**Tuning the density of NiCu3Ag2Sn2 (Pm) by biaxial strain in the (100) plane**

The question here is at which biaxial strain in the (100) plane the density of NiCu3Ag2Sn2 (Pm) comes within 0.009 g/cm³ of 9.236 g/cm³. I answered it with PBE calculations in VASP 6.6.1. I can only run the calculation at the following settings: -3, -1.5, 0, +1.5 and +3 %.

My first run was at 0 %, and the result is 9.140 g/cm³. So far the value is too low. Since stretching a crystal usually lowers its density, I moved to -1.5 %, which gives 9.211 g/cm³. Not yet far enough, though in the right direction. At -3 % the result is 9.234 g/cm³. This is within the tolerance, so I ended the search here.